Which of 15 crystals that contain sulfur has a density of 4.86 g/cm³, within 0.10 g/cm³? The density is calculated with PBEsol in VASP, one candidate at a time. We already know the mean atomic mass of each candidate. The values are these:

| candidate | structure | mean atomic mass (u) |
|---|---|---|
| LaAg2PS4 | C2/m | 64 |
| Ga2Cu2SeS3 | Pc | 55 |
| BaFeTeS | Pmm2 | 88 |
| Na2Mg3P2S | P4/mmm | 27 |
| Ge3SnSe3S5 | Cm | 61 |
| NaSbS3 | R3c | 48 |
| CaAl2S4 | spinel | 32 |
| Ba3ZrTi2S9 | P4mm | 59 |
| Ti8SeC2S | C222 | 43 |
| TiNbS4 | Cmmm | 45 |
| Mg3CdSeS3 | Amm2 | 45 |
| Zn4Te2SeS | R3m | 78 |
| La3Y3TaNbS14 | P1 | 64 |
| ZrHf3S8 | Pmmm | 74 |
| PdSeS | Pca2_1 | 72 |

The choice is guided by earlier results for crystals that contain sulfur, in which a higher mean atomic mass mostly comes with a higher density.

The first candidate is Ti8SeC2S, with a density of 4.60 g/cm³. The value falls short of the target, which points to a crystal with a higher mean atomic mass. NaSbS3 has 48 u, and its calculation gives 3.55 g/cm³. For NaSbS3, the value went the wrong way, contrary to the rule of thumb. The mean atomic mass clearly does not decide everything, and we go on. To bring the value up, we pick a crystal whose mean atomic mass is higher: LaAg2PS4, at 64 u. The result is 5.56 g/cm³. A straight line through the last two results puts the target at a mean atomic mass of about 58 u. Among the remaining candidates, Ba3ZrTi2S9 comes nearest, with 59 u, and gives 4.34 g/cm³. The linear estimate from the last two results is a mean atomic mass of about 61 u. Of the crystals left, Ge3SnSe3S5, at 61 u, is nearest, and it gives 4.76 g/cm³. The search is therefore complete after five runs, and this crystal is the answer.